Using PBEsol in VASP, we calculated the mean nearest-neighbour distance of one candidate at a time, looking among 10 crystals of space group P2/m for a value of 2.50 Å within 0.02 Å. The table below listed the candidates with their mean atomic mass, which was known before the search began.

```
candidate  mean atomic mass (u)
InCu7O4                    52.0
Al5Ni2Ru3                  55.6
MnGaSe2I                   81.9
Fe2NiPt                    91.4
Al2CoPt                    77.0
AlIn5N6                    57.1
CsKPtC2                    78.2
MnCr3Se4                   65.9
AlCd2AgO4                  53.0
Zr2HfTiN4                  58.1
```

Among crystals of space group P2/m, earlier results showed that the mean nearest-neighbour distance was mostly larger where the mean atomic mass was higher. The search followed this trend.

1. A first run was made for AlCd2AgO4, giving 2.10 Å.
2. The last value fell short of the target, so Al2CoPt, with its higher mean atomic mass of 77.0 u, was calculated next, giving 2.51 Å.

The value was close enough to 2.50 Å, and the search stopped with this crystal.